Among 13 crystals that contain bismuth, which one has a mean nearest-neighbour distance of 2.52 Å to within 0.03 Å? I find out by calculating candidates one by one with r2SCAN, in VASP 6.6.1.

The table below gives the known mean atomic mass of all candidates.

```
candidate         mean atomic mass (u)
InCu6Bi (Pmm2)                   88.13
Mg2CdBi2 (P-3m1)                115.80
NaPb2BiO6 (P4mm)                 74.24
AlBiAsP (P3m1)                   85.46
Ti2Bi2O7 (Fd-3m)                 56.88
BiOF (Pbcm)                      81.33
LaSc3Bi2O9 (Cm)                  55.72
CuAgSnBi (P3m1)                 124.78
BiSbO4 (Cmmm)                    65.79
NbBiO4 (Cmmm)                    60.98
Al2GaBi2P (Imm2)                 95.44
TaPb2BiO6 (Pmna)                 90.03
BiPO4 (Cmcm)                     50.66
```

For crystals that contain bismuth, earlier results show that a larger mean nearest-neighbour distance mostly comes with a higher mean atomic mass. This guides my choice among the candidates. For BiPO4, the first candidate, the result is 1.68 Å. That is too low, so I turn to a crystal with a higher mean atomic mass: Mg2CdBi2, whose mean atomic mass is 115.80 u. It gives 2.98 Å. A straight line through the last two results puts the target at a mean atomic mass of about 92.75 u. Of the candidates left, Al2GaBi2P comes nearest with 95.44 u, and it gives 2.50 Å. So this is the crystal the search was meant to find.